### Finding a wanted maximum zone-centre phonon frequency without LO shift among crystals of space group P2/m

I used LDA in VASP to find which of 11 crystals of space group P2/m reaches a maximum zone-centre phonon frequency without LO shift of 379 cm⁻¹. The tolerance was 20 cm⁻¹, and each run covered one candidate. The bulk modulus of every candidate is already known from earlier calculations. I have listed them below.

| candidate | bulk modulus (GPa) |
|---|---|
| Sc2AlInN4 | 226.3 |
| YScAl2N4 | 226.3 |
| ZrHf3O8 | 238.1 |
| YAlIn2N4 | 183.2 |
| ScInCu2O4 | 152.1 |
| FeNiS4 | 159.0 |
| YSc2AlN4 | 213.1 |
| CuSbBr4 | 35.2 |
| LiAg2 | 69.1 |
| GaInCu2O4 | 162.7 |
| CoOsSb4 | 133.2 |

Earlier results tell us something about crystals of space group P2/m. When the bulk modulus is higher, the maximum zone-centre phonon frequency without LO shift is mostly higher too. I relied on that.

I started with YAlIn2N4, which gives 649 cm⁻¹.

The value is too high. Next came LiAg2, with a lower bulk modulus of 69.1 GPa. That gives 380 cm⁻¹.

That matches the target of 379 cm⁻¹. The search ends with this crystal, after two runs.